This entry records a search over strain along [1-100] under uniaxial stress for MgCd2Te2Se (P3m1). The target is a minimum direct gap of 1.91 eV, within 0.01 eV, and each run is a GLLB-SC calculation in GPAW. I used structures relaxed with PBEsol as input for these calculations. The available runs cover -2.4, -1.6, -0.8 and 0 % and nothing in between.

At 0 % the result is 1.96 eV.

My first run used a setting at one end of the available range, and the value came out too high. That left only the settings on one side. I ran -0.8 % next, and it gave 1.91 eV.

That is within the tolerance, so I ended the search here after two runs.